A target density among crystals of space group P-3m1 that contain nitrogen

Among 12 crystals of space group P-3m1 that contain nitrogen, the aim is to find one with a density of 12.372 g/cm³, within 0.300 g/cm³, calculating one candidate at a time with SevenNet-0 in SevenNet 0.13.0. Each candidate's mean atomic mass is known in advance, as the following table shows.

<table>
<tr><th>candidate</th><th>mean atomic mass (u)</th></tr>
<tr><td>ZrTiMo4N6</td><td>50.6</td></tr>
<tr><td>HfMo3N4</td><td>65.3</td></tr>
<tr><td>CrW2MoN4</td><td>71.5</td></tr>
<tr><td>Ti2MoN3</td><td>39.0</td></tr>
<tr><td>Hf2MoN3</td><td>82.5</td></tr>
<tr><td>Zr2HfCN2</td><td>66.8</td></tr>
<tr><td>Sc2AlN3</td><td>26.5</td></tr>
<tr><td>ZrHfMo4N6</td><td>61.5</td></tr>
<tr><td>ZrAlMo4N6</td><td>48.8</td></tr>
<tr><td>Hf2SiN4</td><td>63.0</td></tr>
<tr><td>Ti4Cr2CN</td><td>40.2</td></tr>
<tr><td>Ti6C5N</td><td>30.1</td></tr>
</table>

For crystals of space group P-3m1 that contain nitrogen, earlier results indicate that a higher mean atomic mass usually comes with a higher density. The search uses this as a guide.

For Hf2SiN4, the first candidate, the density comes out as 7.867 g/cm³. Next comes Hf2MoN3, chosen for its higher mean atomic mass of 82.5 u because the last result was too low, and it yields 12.218 g/cm³. This crystal is therefore the one that was sought.